Which of 12 crystals that contain caesium has a mean nearest-neighbour distance of 2.750 Å, within 0.060 Å? We calculate the mean nearest-neighbour distance candidate by candidate with PBEsol in VASP 6.6.1.

The following table gives the known mean atomic mass of each candidate:

| candidate | structure | mean atomic mass (u) |
|---|---|---|
| Cs2LiVO4 | Cmc2_1 | 48.46 |
| Cs2TeI3Cl3 | Fmm2 | 97.83 |
| CsClO3 | R3m | 43.27 |
| CsNiCl3 | P6_3/mmc | 59.59 |
| Cs2LiInCl4 | P4mm | 66.17 |
| Cs2DyCuCl6 | Fm-3m | 70.46 |
| Cs3LiBr4 | Pm-3m | 90.66 |
| CsNaCl2 | P4/mmm | 56.70 |
| CsKTl2O2 | P-1 | 102.13 |
| Cs2HgS | Heusler | 124.62 |
| Cs2Mg2I3Br3 | P-6m2 | 93.48 |
| CsZr2BiO6 | P4/mmm | 62.03 |

Earlier results for crystals that contain caesium show that those with a higher mean atomic mass mostly have a larger mean nearest-neighbour distance. This guides the choice of the next candidate.

The search opens with Cs2LiVO4. Its mean nearest-neighbour distance is 2.073 Å. Since the result is too low, we go to a higher mean atomic mass: Cs2DyCuCl6, at 70.46 u, gives 2.733 Å. The result lies within the tolerance. We take this crystal as the answer and end the search.